The biaxial strain in the (0001) plane giving AlInSbP (R3m) a maximum zone-centre phonon frequency without LO shift of 417.4 cm⁻¹ (within 0.6 cm⁻¹) is sought. Each run uses SevenNet-l3i5 in SevenNet. Runs are available only at -2, -1, 0, +1 and +2 %.

At +1 %: 414.0 cm⁻¹.

Value too low. Probe at 0 % to find the direction: 417.3 cm⁻¹.

That meets the tolerance. No further runs needed.